The question is what biaxial strain in the (010) plane brings the volume per atom of InAg2Sn (Cmmm) to 21.482 Å³, give or take 0.040 Å³. It is settled by r2SCAN calculations in VASP. No setting other than -2, -1, 0, +1 and +2 % can be run.

First run at +2 %: the result is 21.559 Å³. The value so far is too high. Since stretching a crystal usually gives it more volume, the next setting is 0 %, on the side this points to. It gives 21.114 Å³.

The target lies between the results at 0 % and +2 %, so the next run is at +1 %. It gives 21.346 Å³. The search ends without a match. +1 % and +2 % are neighbours among the available settings, and their results bracket 21.482 Å³, yet both fall outside the tolerance. The closer one is +2 %, with 21.559 Å³. Linear interpolation puts the target at about +1.6 %.